The goal is a density of 7.53 g/cm³, within 0.20 g/cm³. There are 12 crystals of space group R-3m to choose from, and each is calculated with PBEsol in GPAW only when needed.

For every candidate, the mean atomic mass is already available:

| candidate | mean atomic mass (u) |
|---|---|
| NiIrSi4 | 60.5 |
| SnSb3 | 121.0 |
| Cu3AuO2 | 69.9 |
| Zn4Ag3Pd | 86.4 |
| InBiTe2 | 144.8 |
| Al2NiCu5 | 53.8 |
| GeSn | 95.7 |
| Li3Ga2 | 32.1 |
| KScO2 | 29.0 |
| Ga | 69.7 |
| LaAuO2 | 92.0 |
| Pd3Bi2Te2 | 141.8 |

In earlier results for crystals of space group R-3m, crystals with a higher mean atomic mass mostly show a higher density. That is the rule used here to select candidates.

The first candidate is LaAuO2, with a density of 8.00 g/cm³. Since the result is too high, we pick a crystal with a lower mean atomic mass, namely Zn4Ag3Pd (86.4 u), and get 9.58 g/cm³. Against the rule of thumb, Zn4Ag3Pd takes the result further from the target. Clearly mean atomic mass is not the only factor, and the search continues. Since the result is too high, we pick a crystal with a lower mean atomic mass, namely Al2NiCu5 (53.8 u), and get 7.51 g/cm³. Here the search ends, since this is the crystal we wanted.